Search over 12 films with (111) faces. Target work function: 3.65 eV within 0.05 eV. Each candidate is a separate PBE calculation in Quantum ESPRESSO. Known mean nearest-neighbour distances from earlier calculations, listed by candidate:

\begin{tabular}{lrrr}
\hline
candidate & crystal structure & film & mean nearest-neighbour distance (Å) \\
\hline
Cu3Pt(111) & Cu3Au type & 6.5 Å & 2.60 \\
Ta(111) & bcc & 6.7 Å & 2.70 \\
W(111) & bcc & 4.6 Å & 2.50 \\
AuW3(111) & – & 7 Å, Au at the surface & 2.63 \\
MnZn3(111) & Cu3Au type & 8.8 Å & 2.67 \\
Ir4Ru2P3(111) & – & 10 Å, Ru at the surface & 2.40 \\
NbW3(111) & – & 7 Å, Nb at the surface & 2.66 \\
Ti3Sn(111) & Cu3Au type & 9.6 Å & 2.81 \\
Cu(111) & fcc & 12.6 Å & 2.56 \\
Tl(111) & bcc & 5.7 Å & 3.35 \\
Al(111) & fcc & 21.0 Å & 2.85 \\
Ru(111) & fcc & 17.6 Å & 2.65 \\
\hline
\end{tabular}

Earlier results for films with (111) faces show a trend. Those with a larger mean nearest-neighbour distance mostly have a smaller work function. This guides the choice of the next candidate. Candidate 1 is Ta(111). The calculated work function is 3.78 eV. The result is above the target. Ti3Sn(111) has a larger mean nearest-neighbour distance (2.81 Å) and is tried next. It gives 4.31 eV. The result for Ti3Sn(111) moved away from the target, against the rule of thumb. The mean nearest-neighbour distance is not all that counts. The search goes on. Al(111) follows, chosen for its larger mean nearest-neighbour distance of 2.85 Å. Result: 4.02 eV. The value is too high, so the search moves to a larger mean nearest-neighbour distance. Tl(111) has 3.35 Å, and its result is 3.68 eV. This is the crystal the search was for. The search ends.